The task is to find which of 10 crystals that contain chromium has a bulk modulus of 155.14 GPa, within 7.00 GPa. The bulk modulus is calculated for one candidate at a time with PET-OMat-S in UPET 0.3.1.

The table below lists the mean nearest-neighbour distance of every candidate, as known from earlier calculations.

```
candidate   structure  mean nearest-neighbour distance (Å)
MnCrGeP          P3m1                                2.337
Cr2WB3           Amm2                                2.002
MnCr2CoB2          Cm                                2.136
Mg2CrB6        P6/mmm                                1.970
CrMoCN          P-6m2                                2.078
NbCrRu4N6       P-3m1                                2.096
CrFePt2          Pmmm                                2.662
CrIn2FeCu4       R-3m                                2.636
VCr3C4           Pmmm                                2.038
CrPd4            I4/m                                2.750
```

In earlier results for crystals that contain chromium, the bulk modulus has mostly been lower where the mean nearest-neighbour distance is larger, so the mean nearest-neighbour distance serves as a guide for picking candidates. The search begins with VCr3C4, whose bulk modulus is 273.59 GPa. Too high, so we choose a larger mean nearest-neighbour distance. The next candidate is MnCrGeP (2.337 Å), which gives 113.51 GPa. Too low, so we choose a smaller mean nearest-neighbour distance. The next candidate is MnCr2CoB2 (2.136 Å), which gives 251.57 GPa. The search ends here without a match. Judging from the results so far and the rule that guided the search, the crystal we want should have a mean nearest-neighbour distance between 2.136 Å and 2.337 Å, but none of the untried candidates falls in that range. The closest result was that of MnCrGeP, at 113.51 GPa.